### Finding the pressure that gives K5LiSe3 (P-62m) its wanted lattice parameter a

The aim is to find the pressure at which K5LiSe3 (P-62m) attains a lattice parameter a of 8.576 Å, to within 0.020 Å. Calculations with PBE in VASP 6.6.1 provide the answer. We restrict the runs to 0, 1, 2 and 3 GPa, and no intermediate settings are computed.

At 0 GPa, the first calculation yields 8.807 Å.

The value so far is too high. Since pressure usually shortens the lattice parameters, the search moves to 2 GPa, which gives 8.534 Å.

The results at 0 GPa and 2 GPa fall on either side of the target. A run at 1 GPa, in between, gives 8.651 Å.

The search ends without a match. Settings 1 GPa and 2 GPa bracket the target of 8.576 Å, yet both miss it by more than the tolerance. The nearer result belongs to 2 GPa, at 8.534 Å, and a straight line through the two results crosses the target at about 1.6 GPa.